Among 11 crystals of space group R-3m that contain palladium, the one with an elastic constant C12 of 105.7 GPa, within 3.0 GPa, was sought by calculating one candidate after another with SevenNet-0 in SevenNet. The table below lists the volume per atom of each candidate, as known from earlier calculations.

| candidate | volume per atom (Å³) |
|---|---|
| Co3NiPd4 | 13.43 |
| Pd3GeSn2 | 18.67 |
| In2Pd3Ge | 17.78 |
| FePd | 13.81 |
| Fe2Co3Pd3 | 13.05 |
| CoNi3Pd4 | 13.43 |
| LiY3Zn2Pd2 | 22.38 |
| NaPd4Sb2 | 20.26 |
| AlPd | 15.29 |
| Pd3GePb2 | 19.69 |
| CoPdRu2Si8 | 14.70 |

For crystals of space group R-3m that contain palladium, previous results indicate that the elastic constant C12 is mostly lower when the volume per atom is larger, and the search made use of this.

For Pd3GeSn2, the first candidate, the calculated elastic constant C12 is 84.1 GPa.

Since the result lies below the target, the next candidate has a smaller volume per atom. It is In2Pd3Ge, at 17.78 Å³, and it gives 103.0 GPa.

This is the crystal the search was looking for, so no further candidates were examined.